# Finding the number of layers that gives AuBr (P4_2/ncm) the wanted band gap

I need the number of layers at which AuBr (P4_2/ncm) has a band gap of 1.94 eV, with a tolerance of 0.02 eV. To find it I ran PBE+D3(BJ) calculations in the unnamed plane-wave code at several settings. The settings open to me are 1, 2, 3 and 5 layers. Nothing in between can be run.

A first calculation at 3 layers yields 1.60 eV. The value is below the target. With only one point I cannot tell which way to move, so I ran a second calculation at 5 layers, which gives 1.55 eV. That step went the wrong way, so I switched to 2 layers on the other side. It gives 1.68 eV. That step went the right way but not far enough, so I moved on to 1 layer. It gives 1.95 eV. That meets the target within tolerance. I ended the search after four runs.